Which of 12 sheets that contain selenium has a minimum direct gap of 0.34 eV, within 0.03 eV? To find out, we calculate the minimum direct gap with PBE+D3(BJ) in VASP, one candidate at a time. The following table gives, for each candidate, the mean nearest-neighbour distance found in earlier calculations.

| candidate | form | mean nearest-neighbour distance (Å) |
|---|---|---|
| HfSnSe4 | single layer | 2.6907 |
| MoSe2 | single layer | 2.5308 |
| Sb4SeS5 | single layer | 2.6899 |
| SnSe2 | parallel, Se over Sn | 2.7276 |
| BiSbTeSe2 | parallel, Se over Sb | 2.8996 |
| MoSeS | parallel, S over Mo | 2.4460 |
| BiSb3Te2Se4 | 2 layers | 2.8530 |
| Zr2Hf2Se3S5 | single layer | 2.5760 |
| Sb2TeSe2 | 3 layers | 2.9096 |
| Re3Te2Se2Br | 2 layers | 2.5711 |
| PtSn2Se4S2 | single layer | 2.5428 |
| ZrSeS | parallel, Se over Se | 2.6012 |

Our choice was guided by earlier results for sheets that contain selenium, which show that those with a larger mean nearest-neighbour distance mostly have a smaller minimum direct gap.

We start with SnSe2. Its minimum direct gap is 0.78 eV. This is too high, so we next take a crystal with a larger mean nearest-neighbour distance: Sb2TeSe2, whose mean nearest-neighbour distance is 2.9096 Å. It gives 0.33 eV. This crystal fulfils the target of 0.34 eV. It is the one we were looking for, found after two runs.